### Which of the crystals of space group Cmcm reaches a given phonon-limited resistivity at 300 K

This section searches 13 crystals of space group Cmcm for a phonon-limited resistivity at 300 K of 38.84 μΩ cm within 1.00 μΩ cm. Each candidate is calculated in turn with PBEsol in the unnamed plane-wave code.

For each candidate, the Drude plasma energy is already known from earlier calculations:

```
candidate,Drude plasma energy (eV)
Ir2W,4.421
MoB,6.900
NiCu2,5.055
CaGe,3.240
Ni2W,3.348
HfGe,3.717
NiB,4.956
VB,4.173
SrSi,2.567
NbB,4.918
TaB,5.153
InAg2,7.870
Pt2W,3.809
```

For crystals of space group Cmcm, earlier results link a higher Drude plasma energy to a mostly lower phonon-limited resistivity at 300 K, and the search relies on this link.

1. The first candidate is TaB, and its phonon-limited resistivity at 300 K comes out as 8.56 μΩ cm.
2. This is too low, so we turn to a crystal with a lower Drude plasma energy: SrSi, with 2.567 eV, which gives 38.43 μΩ cm.

The result matches the target within the tolerance, which identifies this crystal as the one sought.